Using PBE in VASP, I looked for the biaxial strain in its plane at which the film height of LaZrBr2 (single layer) equals 6.569 Å to within 0.008 Å. The settings available to me were limited to 0, +1.2, +2.4 and +3.6 %.

I began with 0 %, which gives 6.678 Å. At the edge of the available range, the first setting gives a value above the target. The search is thus restricted to one side. Setting +2.4 % is tried next and yields 6.568 Å. That is close enough to the target of 6.569 Å, so the search ends after two runs.